## Screening crystals with the rock-salt structure for a target Debye temperature

Using MACE-MPA-0+D3(BJ) in MACE, we calculate the Debye temperature of 11 crystals with the rock-salt structure one by one until we find a Debye temperature of 322.02 K within 20.00 K. From earlier calculations we have the following values of mean nearest-neighbour distance for the candidates.

```json
[
  {"candidate": "CaS", "mean nearest-neighbour distance (Å)": 2.8226},
  {"candidate": "SrO", "mean nearest-neighbour distance (Å)": 2.5765},
  {"candidate": "KF", "mean nearest-neighbour distance (Å)": 2.6751},
  {"candidate": "CaO", "mean nearest-neighbour distance (Å)": 2.3926},
  {"candidate": "CsF", "mean nearest-neighbour distance (Å)": 3.0136},
  {"candidate": "RbF", "mean nearest-neighbour distance (Å)": 2.8196},
  {"candidate": "CdS", "mean nearest-neighbour distance (Å)": 2.7166},
  {"candidate": "BaO", "mean nearest-neighbour distance (Å)": 2.7716},
  {"candidate": "MgS", "mean nearest-neighbour distance (Å)": 2.5709},
  {"candidate": "ZnO", "mean nearest-neighbour distance (Å)": 2.1510},
  {"candidate": "SrS", "mean nearest-neighbour distance (Å)": 2.9940}
]
```

Among crystals with the rock-salt structure, a larger mean nearest-neighbour distance has so far mostly gone with a lower Debye temperature. This guides the choice of the next candidate. Starting with CdS, we find a Debye temperature of 294.21 K. With the value too low, the next choice is KF, which has a smaller mean nearest-neighbour distance of 2.6751 Å and gives 334.49 K. The calculation for KF gives 334.49 K, which meets the target of 322.02 K, after two runs.